# Searching films with (010) faces that contain silicon for a crystal with a chosen work function

One of 15 films with (010) faces that contain silicon is wanted with a work function of 3.9 eV, within 0.1 eV. Candidates are calculated one at a time with PBE, using VASP. The table below gathers the mean nearest-neighbour distance of each candidate, taken from earlier calculations.

```
candidate      crystal structure                     film  mean nearest-neighbour distance (Å)
Si2C(010)                   C2/m                    9.7 Å                               1.7688
TiNbSi4(010)                Amm2                    3.6 Å                               2.4668
TiPtSi2(010)                   –  13 Å, Pt at the surface                               2.4906
NiRuSi2(010)              Pmn2_1                    5.5 Å                               2.3310
TiNbSi2(010)                Immm                    4.5 Å                               2.5917
HfTaSi(010)                 Amm2                    5.3 Å                               2.6486
WMoSi4(010)               P2_1/m                    6.8 Å                               2.5587
W3MoSi8(010)                Immm                    7.9 Å                               2.5498
ScNbSi4(010)                Amm2                    5.5 Å                               2.5376
TiTaSi4(010)                Amm2                    7.1 Å                               2.4774
RhSi(010)                 P2_1/c                    6.9 Å                               2.3826
NiRh3Si4(010)                  –   9 Å, Ni at the surface                               2.3488
PtSi(010)                   Pnma                    3.6 Å                               2.4518
CoNiSi2(010)              Pmn2_1                   15.6 Å                               2.2753
TiSi2(010)                  Fddd                   10.3 Å                               2.5230
```

Past results for films with (010) faces that contain silicon suggest that a larger mean nearest-neighbour distance mostly comes with a smaller work function. The search leans on that tendency when picking candidates. For ScNbSi4(010), the first crystal tried, the result is 4.4 eV. The value lies above the target. A larger mean nearest-neighbour distance is needed, and HfTaSi(010), with 2.6486 Å, gives 3.9 eV. That falls inside the tolerance, so this is the crystal the search set out to find.